### Screening crystals that contain silicon for a target effective electron mass

Which of 12 crystals that contain silicon has an effective electron mass of 0.51 mₑ, within 0.02 mₑ? Runs with PBE+D3(BJ) in VASP test one candidate at a time.

Known values of band gap from earlier calculations are given in the table for each candidate.

```
candidate	band gap (eV)
HgSiO3 (C2/m)	0.7
SiAsCl (Ima2)	1.0
GeSiC2 (P-6m2)	1.3
Si3Ge3N8 (R-3m)	2.6
SiSn3S8 (P-3m1)	0.9
Si3Ge3As2P4 (Cm)	0.4
SiSeS (Pbam)	2.0
SiPbS4 (P-4m2)	0.6
SiO2 (P6_222)	5.6
ZnSiN2 (R3m)	0.7
Si2Se3S (Cm)	1.7
K2ZnSiH8 (P3m1)	2.3
```

Guide for the search: in earlier results for crystals that contain silicon, the effective electron mass is mostly larger where the band gap is larger. First candidate: ZnSiN2. Its effective electron mass comes out at 0.22 mₑ. The last result is too low, so the search moves to a larger band gap. Si3Ge3N8 (2.6 eV) gives 0.35 mₑ. Too low. So the next candidate has a larger band gap. This is SiO2, at 5.6 eV. Result: 0.52 mₑ. This is the crystal we were looking for. No further candidate is needed.